For SiGe (zinc blende), we searched for the thickness of a hydrogen-capped film with (110) faces at which the ionisation energy equals 4.90 eV to within 0.01 eV, using r2SCAN as implemented in VASP. We did not relax the structures again. They had already been relaxed with PBE. Runs could be performed only at 6, 7.9, 9.9 and 11.9 Å.

The first run, at 11.9 Å, gives 4.65 eV. Because the first run was made at an extreme setting and its value came out too low, the search can move in one direction only. With 9.9 Å, the result is 4.70 eV. The last step went in the right direction but not far enough, so the next run goes further, to 7.9 Å. It gives 4.77 eV. The last step helped but was not large enough. A run further on, at 6 Å, gives 4.91 eV. That result lies within the tolerance, so the search stops after four runs.